For CsSb2Se4 (P-1), the effective hole mass should reach 0.708 mₑ, give or take 0.005 mₑ. The setting varied is the biaxial strain in the (001) plane, and each run uses PBE+D3(BJ) in SIESTA. Runs are available only at the following settings: 0, +1, +2 and +3 %.

The first calculation is done at 0 % and comes out at 0.608 mₑ. The search started at one end of the range of settings. That first value was too low, so the search has to head the other way. Trying +1 % gives 0.636 mₑ. A straight line through the last two runs reaches the target at about +3.6 %. The nearest available setting is +3 %, which gives 0.705 mₑ. That falls within the tolerance, which completes the search in three runs.